Finding the thickness of a hydrogen-capped film with (111) faces that gives C (diamond) a set band gap

We calculate the band gap of C (diamond) with PBEsol in ABINIT at several values of the thickness of a hydrogen-capped film with (111) faces until it equals 2.77 eV within 0.01 eV. The calculations can be run at 6.2, 8.2, 10.3 and 12.3 Å and at no other setting.

At 6.2 Å: 2.91 eV. Since the first run, at an end setting, already gave a value that is too high, only one side is left. Next: 10.3 Å, giving 2.80 eV. Going on in the same direction, the run at 12.3 Å gives 2.77 eV. This matches 2.77 eV within the tolerance. The search ends after three runs.